## Search over isotropic strain for a given volume per atom of TiAl (P4/mmm)

The aim is to find the isotropic strain at which the volume per atom of TiAl (P4/mmm) reaches 16.30 Å³, within 0.07 Å³. This is determined from r2SCAN calculations in the unnamed plane-wave code. The available settings are limited to 0, +0.5, +1, +1.5, +2, +2.5 and +3 %.

The search begins at +3 %, which gives 17.56 Å³. The last result is too high. Given that a stretched lattice has more volume per atom, the search moves to +1.5 %. This setting yields 16.80 Å³.

Fitting a straight line to the last two results puts the target near +0.51 %. The run is made at +0.5 %, the nearest available setting, giving 16.31 Å³. This run is within the tolerance. No further settings are tried.